AlF3 (ReO3 type): finding the strain along [001] under uniaxial stress that gives the wanted minimum direct gap

Our target is a minimum direct gap of 8.34 eV for AlF3 (ReO3 type), within 0.03 eV. We vary the strain along [001] under uniaxial stress and calculate each setting with PW91 in PySCF 2.15.1. A relaxation with PBEsol provides the crystal structures for these calculations. We restrict the search to -1.5, 0, +1.5 and +3 %, since the setup allows runs at these settings only.

The first result is 8.53 eV, at 0 %.

Since the value is too high and one point gives no direction, we make a second run at -1.5 %. It yields 8.60 eV.

A linear estimate from the last two runs puts the target near +4.1 %. We run the nearest available setting, +3 %, and get 8.10 eV.

Drawing a straight line through the last two results, we expect the target at about +0.8 %. The closest setting we can use is +1.5 %, which gives 8.33 eV.

This falls within the tolerance, which completes the search in four runs.